## Search among crystals of space group Pm for a specified mean nearest-neighbour distance

Which of 12 crystals of space group Pm has a mean nearest-neighbour distance of 2.5544 Å within 0.0300 Å? To answer this, candidates were calculated one after another using MACE-MPA-0 as implemented in MACE 0.3.16. The following table gives the known mean atomic mass for every candidate.

| candidate | mean atomic mass (u) |
|---|---|
| Sc4GaIn3N8 | 44 |
| CuAg2AuPd2Sn2 | 116 |
| MgGa2SnN4 | 42 |
| Mg2Sn2SeS3 | 58 |
| AlGa3SbPN2 | 52 |
| KNaTe2H2 | 53 |
| Si7C | 26 |
| Si2SnPbO8 | 43 |
| AlGa2BAs4 | 60 |
| NiPd2RuSi4 | 61 |
| Ga7SbAs8 | 76 |
| Al3InSb2P2 | 63 |

The choice of the next candidate draws on earlier results for crystals of space group Pm, in which a higher mean atomic mass was mostly accompanied by a larger mean nearest-neighbour distance. Starting with NiPd2RuSi4, the calculated mean nearest-neighbour distance is 2.3897 Å. The value lies below the target. The next candidate, Ga7SbAs8, has a higher mean atomic mass of 76 u and yields 2.4995 Å. The result is under the target, so we moved to CuAg2AuPd2Sn2, a crystal with a higher mean atomic mass (116 u). Its value is 2.8281 Å. After three runs, the search was stopped without a match. On the basis of the results obtained and the rule used to guide the search, the crystal sought should have a mean atomic mass between 76 u and 116 u, but none of the untried candidates falls within this range. The closest value found was that of Ga7SbAs8, at 2.4995 Å.